# Finding the biaxial strain in the (0001) plane that gives BiSe (P-3m1) its desired volume per atom

The aim here is to find the biaxial strain in the (0001) plane at which BiSe (P-3m1) attains a volume per atom of 29.095 Å³, to within 0.040 Å³. The answer comes from calculations with PBE+D3(BJ), run in CP2K. Within this study, a crystal can be computed at -1.6, -0.8, 0, +0.8 and +1.6 % only.

The search begins at 0 %, where the result is 29.316 Å³.

It is well established that stretching a crystal usually gives it more volume. As the current result was too high, the setting -0.8 % was the sensible next choice, and it returned 29.119 Å³. This meets the target within the tolerance, and two runs were needed in all.